For C (P6_3/mmc), the thickness of a hydrogen-capped film with (10-10) faces is varied until the minimum direct gap comes to 7.072 eV, within 0.040 eV. The calculations use SCC-DFTB+LJ in DFTB+. Calculations are limited to 4.3, 6.5, 8.7 and 10.8 Å.

The first run, at 4.3 Å, gives 7.812 eV. Too high at the extreme setting, so the next run moves inward. At 8.7 Å the result is 7.080 eV. This matches the target within tolerance. Two runs in total.